Setting the minimum direct gap of MgCdSeS (P3m1) by adjusting the pressure

The target is a minimum direct gap of 1.909 eV for MgCdSeS (P3m1), with a tolerance of 0.010 eV, and the setting to be varied is the pressure. The calculations are done with PBEsol in VASP 6.6.1. The calculations are possible at the settings 0, 1.5, 3 and 6 GPa and at no others.

The initial run is made at 0 GPa and gives 1.625 eV.

The search began at one of the two extreme settings, and the value obtained there was too low. This leaves only the settings on a single side as options, and 1.5 GPa was run next. It gave 1.705 eV.

A linear estimate from the last two points puts the target at roughly 5.3 GPa. The next run is therefore made at 6 GPa, the nearest available setting, and gives 1.905 eV.

The value now agrees with the target of 1.909 eV within the tolerance, and the search is complete after three runs.

The following table gathers the runs described above and gives them in the order in which they were done.

```
pressure (GPa)	minimum direct gap (eV)
0	1.625
1.5	1.705
6	1.905
```